This part of the data set asks at which strain along [001] under uniaxial stress the volume per atom of SrGe2PbO6 (P4/mmm) reaches 11.233 Å³, within 0.006 Å³. The answer comes from calculations with PBEsol in VASP 6.6.1. Calculations exist at 0, +0.75, +1.5 and +2.25 %. Settings in between were not run.

The search starts at +1.5 %, where the result is 11.271 Å³. The current value is too high, and stretching a crystal usually gives it more volume. The search therefore moves to +0.75 %, which gives 11.234 Å³. This meets the target of 11.233 Å³ within the tolerance. The search took two runs in total.